### Strain along [110] under uniaxial stress needed for the target transverse strain of GaCuSe2 (I-42d)

At which strain along [110] under uniaxial stress does the transverse strain of GaCuSe2 (I-42d) come to 0.17 %, within 0.03 %? We answer this with PBEsol calculations in the unnamed code. At present, runs can be done only at -1, -0.5, +0.5 and +1 %.

At −1 %, the first run gives 0.30 %. So far the result is too high, and a crystal that is stretched in one direction usually shrinks across it. The search therefore moves to −0.5 %, giving 0.15 %. This is close enough to the target, and the search ends after two runs. By interpolation, the value would be exactly 0.17 % at about −0.567 %.